For LuInAu2 (Heusler) we set out to find the biaxial strain in the (001) plane at which its density reaches 13.81 g/cm³, within 0.02 g/cm³, by calculation with PBE in SIESTA. Only the settings -3, -1.5, 0, +1.5 and +3 % were available for runs, and no values between them have been computed.

At 0 %, the first calculation returned 13.72 g/cm³. The value obtained so far was too low, and since stretching a crystal usually lowers its density, the search moved to -3 %, which gave 13.90 g/cm³. Drawing a straight line through the two most recent results puts the target near -1.5 %. We therefore chose -1.5 %, which is as close as the settings allow, and found 13.80 g/cm³. Since this is within the tolerance, the search was complete.